We want to know at which biaxial strain in the (111) plane the minimum direct gap of ZnO (zinc blende) reaches 0.470 eV, within 0.006 eV. We answer this with PBEsol calculations in GPAW 26.7.0. Runs are available at 0, +1, +2 and +3 % and at no other settings.

A first calculation at 0 % returns 0.590 eV. With the first run at a limit of the range and its value too high, the remaining choices all lie on one side. The run at +1 % yields 0.551 eV. The linear estimate from the last two runs is about +3.1 %. The nearest setting we can use is +3 %, and it gives 0.466 eV. This is within the tolerance, so the search is complete.